Among 11 crystals of space group Pmm2, one was sought with a volume per atom of 34.20 Å³, within 0.90 Å³. The r2SCAN calculations, run in VASP 6.6.1, took one candidate at a time. Before the search, the mean atomic mass was on hand for all candidates:

| candidate | mean atomic mass (u) |
|---|---|
| Al2InP3 | 43.62 |
| Na5In3O4 | 43.62 |
| SiC | 20.05 |
| Rb2TaNbO6 | 54.08 |
| ZrHfNb2Si4 | 70.98 |
| Si3Sn4Pb | 95.79 |
| ZrTaSiGe | 93.22 |
| Ag2HgSnTe4 | 130.68 |
| TaNbCN | 74.97 |
| MgCdTeSe | 85.82 |
| CdPbTeSe | 131.55 |

Previous calculations on crystals of space group Pmm2 had shown a tendency for the volume per atom to be larger when the mean atomic mass was higher. That tendency guided which candidate came next. The calculation for TaNbCN, the first candidate, gave 11.16 Å³. That was too low, so the next candidate had a higher mean atomic mass: Ag2HgSnTe4, with 130.68 u. It gave 34.12 Å³. The match was close enough to 34.20 Å³, and the search among the crystals ended with this one.